Screening crystals that contain silicon by band gap

Task: among 10 crystals that contain silicon, find one with a band gap of 0.87 eV to within 0.04 eV. Candidates are calculated one after another with r2SCAN in the unnamed code. The table below gives the mean nearest-neighbour distance of each candidate, taken from earlier calculations.

```
candidate     structure  mean nearest-neighbour distance (Å)
Mg2ZnSi2           P2/c                                2.547
CdCu2SiSe2S2       Fmm2                                2.278
ZrSiGeN4             Cm                                1.832
TiSiO4           P2_1/c                                1.796
Si4Ge4PbC          Imm2                                2.313
Si13C                R3                                2.195
ZrMoSiC             R3m                                2.301
ZrSi               Pnma                                2.601
Si2GeSn            Pmm2                                2.454
Si3Ge11              Cm                                2.416
```

Earlier work on crystals that contain silicon suggests a rule of thumb: where the mean nearest-neighbour distance is larger, the band gap is mostly smaller. We follow it here.

We started with Mg2ZnSi2. Its band gap comes out at 0.00 eV. Below target. Next is Si13C, with a smaller mean nearest-neighbour distance (2.195 Å). Result: 0.89 eV. So this crystal is the one the search was after. Done after two runs.